Target: a band gap of 1.135 eV, within 0.030 eV. Candidates: 11 crystals of space group Pm that contain sulfur. Method: HSE06@PBE in GPAW, one candidate per run. All calculations start from structures relaxed earlier with PBE+D3(BJ).

The following table gives the mean atomic mass of each candidate, known before the search.

| candidate | mean atomic mass (u) |
|---|---|
| Mo4TeSe4S3 | 77.0 |
| AlGa3In4Se5S3 | 74.2 |
| InBi2SbTe4S2 | 122.9 |
| Bi4Sb4Te5SeS6 | 111.6 |
| Bi2Sb2TeSe4S | 113.7 |
| Sb8Te4SeS7 | 89.4 |
| WMo3Te2SeS5 | 80.5 |
| Bi2TeSeS | 131.3 |
| Sb8Te3Se2S7 | 87.0 |
| MoSeS | 69.0 |
| ZrHfSn2S8 | 63.6 |

For crystals of space group Pm that contain sulfur, earlier results link a higher mean atomic mass to a smaller band gap in most cases. Candidates are chosen with this in mind.

1. For Mo4TeSe4S3, the first candidate, the band gap is 1.000 eV.
2. Below target, so the next candidate is MoSeS, with a lower mean atomic mass of 69.0 u. It gives 1.140 eV.

The search ends with this crystal.